Finding the biaxial strain in the (001) plane that gives ZrTiSn2O6 (Amm2) a specified strain normal to the plane

This problem asks for the biaxial strain in the (001) plane that brings the strain normal to the plane of ZrTiSn2O6 (Amm2) to 0.912 %, within 0.200 %. Each run is an r2SCAN calculation in VASP 6.6.1. Only the settings -1.5, -0.75, +0.75 and +1.5 % are available for the runs.

Starting at +1.5 %, the calculation gives -1.472 %. It is known that a crystal that is stretched in a plane usually gets thinner across it. As the value so far is too low, the next setting lies on the side this indicates, and the run at +0.75 % gives -0.763 %. A linear estimate from the last two results places the target at about -1.02 %. The closest setting available, -0.75 %, gives 0.791 %. This lies within the tolerance of the target value, and no further runs are needed.